Search over share of Ga replaced by Al for a chosen lattice parameter a in GaIr (CsCl type)

At which share of Ga replaced by Al does the lattice parameter a of GaIr (CsCl type) come to 3.0124 Å, within 0.0020 Å? Calculations with r2SCAN+rVV10 in VASP 6.6.1 are used to answer this. Calculations are available only at the following settings: 0, 25, 75 and 100 %.

The first setting tried is 75 %, and the value there is 2.9969 Å.

Too low so far. To find out which way to move, a second run is made at 100 %, and it yields 2.9893 Å.

On a straight line through the two latest runs, the target falls at about 24 %. At 25 %, the nearest setting, the value is 3.0128 Å.

This value is acceptable, being within the tolerance, and the search concludes with three runs in all.